Which of 9 crystals that contain calcium has a volume per atom of 25.88 Å³, within 0.50 Å³? To answer this, candidates are calculated one after another with PET-OMat-S in UPET 0.3.1. For every candidate, the mean atomic mass is known beforehand, as shown below.

| candidate | mean atomic mass (u) |
|---|---|
| CaHfNi4Si4 (C2/m) | 56.57 |
| Ca2MgHgPd (Imm2) | 82.29 |
| CaY2SnS6 (P-6m2) | 52.90 |
| Ca2SeS (R-3m) | 47.80 |
| Rb2CaSnBrCl5 (Amm2) | 58.69 |
| CaZnCd2F8 (Immm) | 40.19 |
| CaBe2CS (P3m1) | 20.43 |
| CaCrB2O6 (R-3) | 20.97 |
| CaAg2Pt3 (Cmmm) | 140.18 |

Earlier results for crystals that contain calcium show that those with a higher mean atomic mass mostly have a larger volume per atom. This was used to guide the choice of the next candidate.

We start with CaCrB2O6, which gives a volume per atom of 10.53 Å³. Because this is too low, we move to a higher mean atomic mass and calculate Ca2MgHgPd, whose mean atomic mass is 82.29 u. This gives 25.59 Å³. This is within the tolerance, and the search ended after two runs with this crystal.